Finding the share of Os replaced by Co that gives AlOs (CsCl type) a target density

At which share of Os replaced by Co does the density of AlOs (CsCl type) reach 6.446 g/cm³, within 0.400 g/cm³? We answer this with LDA calculations in GPAW. The choice of setting is limited to 0, 25, 50, 75 and 100 %.

The first run, at 75 %, gives 8.458 g/cm³. The value is above the target. To find the direction, we run at 100 % and get 6.502 g/cm³. This is within the tolerance, so the search ends.